The density of states near the Fermi level of AuSn (NiAs type) should come to 0.64 states/eV per atom, within 0.01 states/eV per atom. I searched for the thickness of a film with (10-10) faces that does this, using PBEsol in FLEUR MaX-R8.1. Keep in mind that the settings are limited to 3.8, 7.5, 11.3 and 15 Å.

At 11.3 Å, the result was 0.49 states/eV per atom. That was below the target, and one run can't show the direction. A second run at 7.5 Å gave 0.57 states/eV per atom. The value moved the right way but didn't get there. So I pushed on to 3.8 Å, which gave 0.64 states/eV per atom. This lies within the tolerance of the target. The search took three runs.